Find the strain along [001] under uniaxial stress for which the density of Mn2FeGe (Ama2) is 8.412 g/cm³, to within 0.009 g/cm³. The density comes from PBE calculations in VASP 6.6.1. The available settings are -4.5, -3, -1.5 and 0 %. There are no runs at any other setting.

We start at 0 %. That gives 8.292 g/cm³. The value so far is too low. Since stretching a crystal usually lowers its density, the next setting to try is -1.5 %, on the side that this points to. It gives 8.346 g/cm³. On a straight line through the last two results, the target sits at about -3.3 %. At -3 %, the nearest setting, we get 8.407 g/cm³. That meets the target of 8.412 g/cm³ within the tolerance, which ends the search.